**Matching a wanted shear modulus among crystals that contain lithium**

My aim was a crystal with a shear modulus of 19 GPa, within 3 GPa, chosen from 12 crystals that contain lithium. I calculated each candidate's shear modulus in turn with MACE-MPA-0 in MACE 0.3.16.

Before choosing, it helps to look at the mean nearest-neighbour distance of the candidates, which earlier calculations have already supplied. The table below gathers them.

\begin{tabular}{lr}
\hline
candidate & mean nearest-neighbour distance (Å) \\
\hline
Li3FeN2 (Ibam) & 2.021 \\
NaLiLa2Hf4O12 (P1) & 2.130 \\
Li2S (antifluorite) & 2.481 \\
NaLiS2 (P3m1) & 2.464 \\
NaLiTa2O6 (R32) & 2.041 \\
LiMg2InS4 (I-42m) & 2.463 \\
LiInTe2 (P3m1) & 2.753 \\
Li8SiGeO8 (Amm2) & 1.837 \\
LiGeNO (Pca2\_1) & 1.831 \\
Li2TaNbO6 (P4/m) & 2.072 \\
Na3Li5Se4 (P-43m) & 2.731 \\
Cs2LiGaI6 (P4/mmm) & 3.101 \\
\hline
\end{tabular}

Earlier results for crystals that contain lithium show that those with a larger mean nearest-neighbour distance mostly have a lower shear modulus, and I used this to guide my choice.

I began with NaLiS2 and got 11 GPa. The result is below the target, so I picked LiMg2InS4, whose mean nearest-neighbour distance is smaller at 2.463 Å. It gives 20 GPa. So this is the crystal the search was meant to find.